### Setting shear strain between [1-100] and [11-20] to reach a chosen band gap in Y4Ti3SnO14 (R-3m)

The aim is to find the shear strain between [1-100] and [11-20] at which Y4Ti3SnO14 (R-3m) attains a band gap of 3.023 eV (tolerance 0.005 eV). Calculations with rev-vdW-DF2 in CP2K 2026.2 are used to answer this. All calculations start from geometries previously relaxed with r2SCAN. The runs were restricted to 0, +1.5, +3 and +4.5 %, and no other settings can be evaluated.

At 0 %, the initial calculation yields 3.039 eV. An extreme setting was used for the first run, and the resulting value exceeded the target. The remaining settings all lie on one side of it. Of these, +3 % came next and gave 2.972 eV. The target lies between the results at 0 % and +3 %, so +1.5 % is tried next. It gives 3.026 eV. This meets the target within the tolerance. The search concludes after three runs.